**GeSn5N8 (F-43m): strain along [001] under uniaxial stress needed for a given transverse strain**

Looking for the strain along [001] under uniaxial stress that gives GeSn5N8 (F-43m) a transverse strain of −0.9 % (within 0.1 %). Using SCAN in VASP 6.6.1. The available settings are -3, -1.5, +1.5 and +3 %. Nothing in between can be run.

Started at −1.5 %. Result: 0.5 %.

So far the value is too high. We know that a crystal that is stretched in one direction usually shrinks across it. That points to +3 %, which gives −0.9 %. Close enough to −0.9 %. Search done after two runs.